## Volume per atom of Li2SnO3 (Cmc2_1) as a function of share of O replaced by S

The aim of this series of runs is to find the share of O replaced by S at which the volume per atom of Li2SnO3 (Cmc2_1) reaches 11.61 Å³, within 0.50 Å³. Each run is a PBEsol calculation in VASP 6.6.1. Calculations in this data set can be run only at 0, 16.7, 66.7, 83.3 and 100 %, and no intermediate settings are available.

The initial run is made at 100 % and gives 21.88 Å³. The search began at one end of the settings, where the result turned out too high. Only one direction was left open after that, and the following run, at 66.7 %, gave 17.90 Å³. According to a linear estimate based on the last two runs, the target is reached at about 14 %. The nearest available setting is 16.7 %, where the result is 13.28 Å³. The previous step was in the right direction but too small. A run further on, at 0 %, returns 11.94 Å³. With 11.94 Å³ at 0 %, the target is met, after four runs in total.